Suppose we need the density of Zn2TeS (R3m) to be 4.949 g/cm³, within 0.008 g/cm³. We find the biaxial strain in the (0001) plane that achieves this by calculating with MACE-MPA-0+D3(BJ) in MACE at one setting after another. Only a fixed set of settings is available for the runs, namely 0, +0.75, +1.5 and +2.25 %.

The first run, at 0 %, gives 5.106 g/cm³.

The result so far is too high. Since stretching a crystal usually lowers its density, the next setting should lie on the side that corrects this, so we ran +1.5 %, which gave 5.001 g/cm³.

Assuming the result changes linearly through the last two runs, the target lies at about +2.24 %. Using the nearest possible setting, +2.25 %, we obtain 4.949 g/cm³.

This meets the target within the tolerance, and the search stops here. All together, three runs were made.